At which share of Se replaced by Te does the lattice parameter c of Hf2Sn2Se5S3 (Pm) reach 12.248 Å, to within 0.050 Å? Calculations with PBE+D3(BJ) in VASP can answer that. The search is confined to 0, 20, 60, 80 and 100 %, as these are the only settings at which runs can be made.

At 100 %, the starting point, the result is 13.010 Å. With the first run at a limit of the range and its value too high, the remaining candidates all lie on one side. Trying 80 % next gives 12.842 Å. By a linear estimate from the last two runs, the target lies near 9 %. The run at 0 %, the nearest setting available, gives 11.982 Å. The last two points, joined by a straight line, suggest about 25 %. Taking the nearest setting, 20 %, the result is 12.247 Å. With that, the target of 12.248 Å is met within the tolerance after four runs.